### Finding a crystal with a target mean nearest-neighbour distance among crystals of space group R32

Our question is which of 12 crystals of space group R32 has a mean nearest-neighbour distance of 2.4461 Å, allowing a tolerance of 0.0500 Å. We calculate the mean nearest-neighbour distance with PBEsol in VASP, one candidate after another.

For each candidate the mean atomic mass is known in advance, as the following table shows.

| candidate | mean atomic mass (u) |
|---|---|
| NaLi3Ta4O12 | 48 |
| GaCu3O3 | 44 |
| CrFeO3 | 31 |
| Ta2MoN3 | 83 |
| LaYAl2Se6 | 76 |
| AlAg3O3 | 57 |
| SnPbBi2O6 | 84 |
| Pb5As | 185 |
| Mg5Ag | 38 |
| CaZrRu2O6 | 43 |
| KLiNb2O6 | 33 |
| Ta3Al2W3 | 144 |

We can let earlier results guide the search. Among crystals of space group R32, those with a higher mean atomic mass have mostly also shown a larger mean nearest-neighbour distance.

1. Our first choice is AlAg3O3. Its mean nearest-neighbour distance turns out to be 1.9108 Å.
2. To bring the value up toward the target, we pick a crystal with a higher mean atomic mass, namely SnPbBi2O6 with 84 u. It yields 2.1339 Å.
3. Since the result is too low, the next candidate should have a higher mean atomic mass. Ta3Al2W3, at 144 u, gives 2.5962 Å.

At this point the search has come to an end without a match. Judging from the results so far and the rule that guided the search, the crystal we are looking for should have a mean atomic mass between 84 u and 144 u. However, none of the candidates we have not yet tried falls in that range, so there is nothing left to test. The closest result we obtained was that of Ta3Al2W3, at 2.5962 Å, after three runs in total.